The aim is a volume per atom of 23.35 Å³ for Sb2S3 (Pnma), within 0.01 Å³, by changing the strain along [010] under uniaxial stress. Each setting was calculated with PBE+D3(BJ), using VASP 6.6.1. Keep in mind that we can only run the calculations at -1.5, -0.75, 0, +0.75 and +1.5 %, so the answer has to be one of those settings.

Starting at 0 %, the value is 23.40 Å³.

The current result is too high, and stretching a crystal usually gives it more volume. Putting those two together, the next setting to try was −1.5 %. It gave 23.29 Å³.

The last two points, joined by a straight line, hit the target at about −0.68 %. The nearest setting to that is −0.75 %, which comes out at 23.35 Å³.

That is within the tolerance, so the search stops here.